Band gap across crystals that contain magnesium: locating a wanted value

We look for a crystal among 8 crystals that contain magnesium with a band gap of 2.1 eV, to within 0.1 eV. Each candidate is calculated separately, using LDA in GPAW. All structures were first relaxed with r2SCAN and then used as they were. For every candidate, the mean atomic mass is known beforehand and given below.

| candidate | structure | mean atomic mass (u) |
|---|---|---|
| MgSc2S4 | spinel | 35 |
| MgCdO2 | P4/mmm | 42 |
| MgCdO2 | Pm | 42 |
| Mg2Cd3Ag3 | P-6m2 | 89 |
| MgZn2Se2S | P3m1 | 58 |
| Li2MgC2O6 | R-3 | 14 |
| Y2Mg3Cd5 | Amm2 | 81 |
| Mg3PbS4 | Pm-3m | 51 |

In earlier results for crystals that contain magnesium, the band gap has mostly been smaller where the mean atomic mass is higher, so the mean atomic mass serves as a guide for picking candidates. Our first calculation, for Li2MgC2O6, gives a band gap of 4.4 eV. Too high, so we choose a higher mean atomic mass. The next candidate is Mg3PbS4 (51 u), which gives 0.0 eV. A linear estimate based on the last two results points to a mean atomic mass of about 33 u. The nearest candidate still available is MgSc2S4, with 35 u. It gives 1.4 eV. The search ends here without a match. Judging from the results so far and the rule that guided the search, the crystal we want should have a mean atomic mass between 14 u and 35 u, but none of the untried candidates falls in that range. The closest result was that of MgSc2S4, at 1.4 eV.